This work finds, by PBE calculations with FLEUR, the biaxial strain in its plane for which the band gap of BiSbSe3 (single layer) equals 0.59 eV to within 0.02 eV. The structures used here come from relaxations with PBEsol. The accessible settings are limited to 0, +1.2, +2.4 and +4.8 %.

We start at 0 % and obtain 0.69 eV. Starting from the outermost setting produced a result that was too high. This leaves one side of the range, and +1.2 % is tried next, giving 0.58 eV. Since this matches the target of 0.59 eV within the tolerance, no further runs are needed.